Exercise: tuning the density of ScIr (CsCl type) through the share of Sc replaced by Al

The task is to find the share of Sc replaced by Al that brings the density of ScIr (CsCl type) to 13.2 g/cm³, within 0.1 g/cm³. Each run is a calculation with PBEsol in VASP 6.6.1. Runs are possible only at the settings 0, 25, 50, 75 and 100 %.

Start with a run at 50 %. This gives 12.9 g/cm³. The value falls short of the target. We do not yet know the direction of change, so a second run is made at 25 %. The result is 12.5 g/cm³.

A straight line through the last two runs reaches the target at about 69 %. The nearest available setting is 75 %. It gives 13.2 g/cm³. That is close enough to 13.2 g/cm³. No further run is needed.

All runs from this exercise are collected in the following table. The order is the order of calculation.

| share replaced (%) | density (g/cm³) |
|---|---|
| 50 | 12.9 |
| 25 | 12.5 |
| 75 | 13.2 |